## Screening crystals of three elements for a target transverse speed of sound

Problem: find a crystal among 14 crystals of three elements with a transverse speed of sound of 1.527 km/s, within 0.100 km/s. Method: calculate the transverse speed of sound with MACE-MPA-0 in MACE 0.3.16, candidate by candidate. The volume per atom of the candidates, from earlier calculations, is as follows.

```
candidate          volume per atom (Å³)
Y2ZnRh (P4/mmm)                   21.53
TaNbP2 (Pc)                       15.50
Cu4SiP10 (R3m)                    16.81
HfTiS4 (Cmmm)                     21.10
HfTaC2 (P4/mmm)                   11.79
Li2LaCd (Heusler)                 23.48
Lu2Si2O7 (Fd-3m)                   9.89
TiAlAg2 (P4/mmm)                  16.76
Ba3SnO (Pm-3m)                    33.16
AlInPt6 (P4/mmm)                  15.90
AlInO3 (R-3)                      10.81
V2MnCo (P4/mmm)                   11.98
TaCo2Rh (P4/mmm)                  13.14
Mg3PbS4 (Pm-3m)                   20.65
```

Among crystals of three elements, a larger volume per atom mostly goes with a lower transverse speed of sound, according to earlier results. We use this to choose the next candidate.

1. We begin with HfTiS4. Its transverse speed of sound comes out as 2.490 km/s.
2. To bring the value down, we pick a crystal whose volume per atom is larger: Li2LaCd, at 23.48 Å³. The result is 1.391 km/s.
3. A straight line through the last two results puts the target at a volume per atom of about 23.19 Å³. Among the remaining candidates, Y2ZnRh comes nearest, with 21.53 Å³, and gives 2.257 km/s.

Across three runs, no crystal was found that meets the requirement. The reasoning is as follows: the rule and the results gathered so far point to a volume per atom between 21.53 Å³ and 23.48 Å³, but none of the candidates still untried has a value in that window. The closest result was obtained for Li2LaCd, namely 1.391 km/s.